### Reaching a target strain normal to the plane in MgZnO2 (Cmmm) by varying the biaxial strain in the (001) plane

Goal: a strain normal to the plane of 0.87 % for MgZnO2 (Cmmm), within 0.20 %, by choosing the biaxial strain in the (001) plane. Method: PET-OMAD-S, run in UPET. Runs are available only at -1.6, -0.8, +0.8 and +1.6 %.

The first run, at −1.6 %, gives 1.63 %.

So far the value is too high. We know that a crystal that is stretched in a plane usually gets thinner across it. The search therefore moves to −0.8 %. The result is 0.81 %. This falls within the tolerance. No further runs are needed.